I looked for one of 13 crystals that contain indium with a bulk modulus of 144.4 GPa within 5.0 GPa, calculating the candidates one by one with SevenNet-l3i5 in SevenNet 0.13.0.

Here are the volumes per atom of the candidates, as known from previous calculations:

```
candidate	volume per atom (Å³)
ScInCu2O4 (P-3m1)	13.611
Ti3InO6 (R3)	11.592
Zn4AlInO7 (P6_3/mmc)	12.021
InAlN2 (P3m1)	13.298
La2In8Co (P4/mmm)	25.250
Sc2AlInO6 (R3)	11.343
Ca2In2O5 (Pmm2)	16.099
GaIn3As2N2 (R3m)	20.627
AlIn4N5 (R-3m)	12.123
Al3In2As3P2 (R3m)	24.711
AlGa2InSb2As2 (Cm)	28.205
LuGaIn2O6 (R3)	12.508
YScInN3 (I4mm)	13.242
```

Earlier results for crystals that contain indium show that those with a larger volume per atom mostly have a lower bulk modulus, and I used that to guide the choice.

Ca2In2O5 was calculated first and gave a bulk modulus of 84.0 GPa.

With the result too low, I turned to Sc2AlInO6, which has a smaller volume per atom (11.343 Å³), and obtained 171.6 GPa.

A linear estimate from the last two points suggests a volume per atom of roughly 12.820 Å³. The closest remaining candidate is LuGaIn2O6 at 12.508 Å³, which gave 163.8 GPa.

A straight line through the last two results puts the target at a volume per atom of about 15.406 Å³. Of those left, ScInCu2O4 comes nearest with 13.611 Å³, and it gave 126.0 GPa.

Going by a straight line through the last two results, the target should lie at a volume per atom near 13.074 Å³. I chose YScInN3 (13.242 Å³), the closest of those not yet tried, and got 154.9 GPa.

That is too high, so the next candidate had a larger volume per atom: InAlN2, at 13.298 Å³. It gave 147.7 GPa.

So this is the crystal in question, and the search ended after six runs.